At what pressure does Ta (diamond) reach a density of 11.69 g/cm³, within 0.05 g/cm³? I addressed this with a series of PBEsol calculations in the unnamed plane-wave code. Calculations can be carried out only at the following settings: -2, -1, 0, 0.3, 0.7, 1.5, 3, 5, 7.5 and 10 GPa.

The first run, at 0 GPa, gave 11.11 g/cm³. Given that pressure raises the density, and that the value so far was too low, the appropriate next setting was 3 GPa. At this setting I found 11.53 g/cm³. A linear estimate from the last two runs places the target near 4.14 GPa. I therefore ran at 5 GPa, the closest setting available, and obtained 11.80 g/cm³. No available setting reached the target. The neighbouring settings 3 GPa and 5 GPa gave results on either side of 11.69 g/cm³, but neither fell within the tolerance. The closer of the two was 5 GPa, with 11.80 g/cm³, and a linear interpolation between them places the target at about 4.19 GPa.